The target is an electron affinity of 1.373 eV for KCl (rock salt), with a tolerance of 0.004 eV, and the setting to be varied is the thickness of a film with (110) faces. The calculations are done with PBEsol in GPAW 26.7.0. The calculations are possible at the settings 6.6, 8.8, 11 and 13.3 Å and at no others.

As a starting point, a run at 6.6 Å yields 1.453 eV. The search began at one of the two extreme settings, and the value obtained there was too high. This leaves only the settings on a single side as options, and 11 Å was run next. It gave 1.373 eV. This is close enough to the target to end the search, which took two runs in total.